Tuning the band gap of Al2InSbAs2 (Imm2) by strain along [001] under uniaxial stress

Runs with r2SCAN in VASP 6.6.1 search for the strain along [001] under uniaxial stress that brings the band gap of Al2InSbAs2 (Imm2) to 0.923 eV, within 0.004 eV. The available settings are -3, -2, -1 and 0 %, and nothing in between can be run.

At 0 %, the first result is 0.889 eV. Run one took an extreme setting and fell short. Settings on one side are all that is left. Trying -1 % gives 0.921 eV. Here the search ends, since the result is within the tolerance.